**Search among crystals of three elements for a target maximum zone-centre phonon frequency without LO shift**

Search over 11 crystals of three elements for a maximum zone-centre phonon frequency without LO shift of 283.43 cm⁻¹, to within 20.00 cm⁻¹. Calculations: PET-MAD-S 1.6 in UPET 0.3.1, one crystal at a time.

Previously calculated mean nearest-neighbour distance per candidate:

| candidate | structure | mean nearest-neighbour distance (Å) |
|---|---|---|
| Co2BrN | P-4m2 | 1.98 |
| PdPbS2 | Imma | 2.46 |
| Zr2As2S | P6_3/mmc | 2.64 |
| Si4SnC5 | I-4m2 | 1.93 |
| Al3Pd4Sn | R3 | 2.60 |
| Al2BN3 | Immm | 1.85 |
| GaInSe2 | I222 | 2.67 |
| LaAlO3 | cubic perovskite | 2.04 |
| Cd2PI | P3m1 | 2.60 |
| Ca2NF | P-3m1 | 2.44 |
| NbMoN2 | Pnnm | 2.20 |

Within crystals of three elements, earlier results suggest that a larger mean nearest-neighbour distance mostly means a lower maximum zone-centre phonon frequency without LO shift. Candidates picked with that in mind.

Started with GaInSe2. Its maximum zone-centre phonon frequency without LO shift comes out at 255.25 cm⁻¹. That is below the target. Moved to a smaller mean nearest-neighbour distance with Zr2As2S, at 2.64 Å. Result: 271.97 cm⁻¹. This crystal meets the target of 283.43 cm⁻¹. Search ended after two runs.